On the biaxial strain in the (0001) plane at which ScAgO2 (P6_3/mmc) attains a set strain normal to the plane

Target: a strain normal to the plane of 0.379 % for ScAgO2 (P6_3/mmc), within 0.050 %, reached by adjusting the biaxial strain in the (0001) plane. Each run is a vdW-DF-cx calculation in SIESTA 5.4.2. Runs can be performed at the following settings only: -1, -0.5, +0.5 and +1 %.

At +1 %, the first result is -0.476 %. The value so far is too low. Since a crystal that is stretched in a plane usually gets thinner across it, +0.5 % was run next. It gave -0.234 %. A straight line through the last two runs reaches the target at about -0.77 %. The nearest available setting, -1 %, gives 0.483 %. The target lies between the results at -1 % and +0.5 %. Next, -0.5 % is run, between the two, giving 0.245 %. The results of -1 % and -0.5 %, two neighbouring settings, lie on either side of 0.379 %. Neither is within the tolerance, so no setting is found. The nearer result is that of -1 %, 0.483 %. Interpolating linearly gives an estimate of about -0.78 %.

The table below lists the runs described above, in the sequence in which they were performed.

| strain (%) | normal strain (%) |
|---|---|
| 1 | -0.476 |
| 0.5 | -0.234 |
| -1 | 0.483 |
| -0.5 | 0.245 |